Search among films that contain fluorine for a crystal with a given surface energy

Which of 11 films that contain fluorine has a surface energy of 0.152 J/m², within 0.020 J/m²? I calculate the surface energy candidate by candidate with SevenNet-l3i5 in SevenNet. Before starting, I collect the known mean nearest-neighbour distance of each candidate from earlier calculations in a table.

```
candidate	crystal structure	film	mean nearest-neighbour distance (Å)
Li2HfF6(11-20)	P-31m	10.1 Å	1.944
AlFeF5(100)	Immm	3.6 Å	1.809
KNaF2(11-20)	R-3m	8.7 Å	2.375
ZrSiN2F2(010)	Fdd2	9.8 Å	1.747
MgF2(110)	rutile	16.4 Å	1.985
SrZnAsF(100)	P4/nmm	4.1 Å	2.446
CaClF(11-20)	P6_3/mmc	5.9 Å	2.387
Pb2ClOF(110)	Cmme	10.6 Å	2.411
LuOF(0001)	R-3m	18.6 Å	2.266
BaCeO2F2(11-20)	R3m	4.1 Å	2.262
RbF(001)	rock salt	11.5 Å	2.822
```

In earlier results for films that contain fluorine, the ones with a larger mean nearest-neighbour distance have mostly shown a lower surface energy. This guides which candidate I try next.

1. The first candidate is AlFeF5(100), which gives 0.426 J/m².
2. With the result above the target, I go to a larger mean nearest-neighbour distance and calculate MgF2(110) (1.985 Å). It gives 0.579 J/m².
3. The result for MgF2(110) went against the expected direction, so the mean nearest-neighbour distance is not all that matters. I carry on with the search. With the result above the target, I go to a larger mean nearest-neighbour distance and calculate SrZnAsF(100) (2.446 Å). It gives 0.493 J/m².
4. Too high. The next candidate has a larger mean nearest-neighbour distance: RbF(001) (2.822 Å). The result is 0.161 J/m².

The result is close enough to 0.152 J/m², so this crystal is my answer.